## Minimum direct gap screening of crystals that contain zirconium against a target value

Among 11 crystals that contain zirconium, one is sought whose minimum direct gap equals 4.3 eV to within 0.1 eV. Calculations with PBE+rVV10L in VASP are made for a single candidate at a time. Note on method: the structures were relaxed with PBE ahead of, and independently of, the calculations reported here. The mean atomic mass is already known for every candidate and is listed below.

| candidate | structure | mean atomic mass (u) |
|---|---|---|
| ZrTiGe4O12 | C2 | 34.5 |
| Sr2ZrTiO6 | Amm2 | 41.0 |
| ZrHf2Pb3O9 | Cmm2 | 80.9 |
| BaCaZr2O6 | Cmmm | 45.6 |
| Ba2ZrPbO6 | Fm-3m | 66.9 |
| Ba2SrZrTi2O9 | Cmmm | 46.2 |
| ZrZnCu2S4 | I-4 | 51.5 |
| ZrSiO4 | I4_1/a | 30.6 |
| SrCaZr2O6 | Pmm2 | 40.6 |
| BaCaZr2O6 | P4/mmm | 45.6 |
| Zr3SnO8 | I-42m | 43.4 |

Previous results show a tendency, within crystals that contain zirconium, for a higher mean atomic mass to go with a smaller minimum direct gap. This informs the order in which candidates are examined. A first calculation, for ZrHf2Pb3O9, returns 2.5 eV. Since the result is below the target, ZrZnCu2S4 is chosen next for its lower mean atomic mass of 51.5 u. Its result is 1.4 eV. With ZrZnCu2S4 the value drifted away from the target instead of approaching it. This indicates that the mean atomic mass is not the whole story, and the search continues. With the value below the target, a candidate with a lower mean atomic mass is needed, and ZrTiGe4O12 (34.5 u) gives 3.2 eV. With the value below the target, a candidate with a lower mean atomic mass is needed, and ZrSiO4 (30.6 u) gives 4.3 eV. The result is within tolerance of the target, which identifies this as the crystal sought.